**Setting the minimum direct gap of ZnO (zinc blende) by means of thickness of a film with (110) faces**

The target is a minimum direct gap of 1.062 eV for ZnO (zinc blende), with a tolerance of 0.010 eV. The setting varied is the thickness of a film with (110) faces. Each run uses LDA in GPAW. Before these calculations, all structures were relaxed with r2SCAN. Calculations are available only at 6.4, 8, 9.7 and 11.3 Å.

The first run is at 6.4 Å. It gives 1.317 eV.
The first run used an extreme setting. Its value was too high. Only settings on one side remain. The next run uses 8 Å. It gives 1.200 eV.
The last step brought the value closer but not close enough. The search continues to 9.7 Å. The result is 1.116 eV.
The change was in the right direction but too small. So the search moves on to 11.3 Å. The value there is 1.056 eV.
This value is close enough to the target. The search is complete.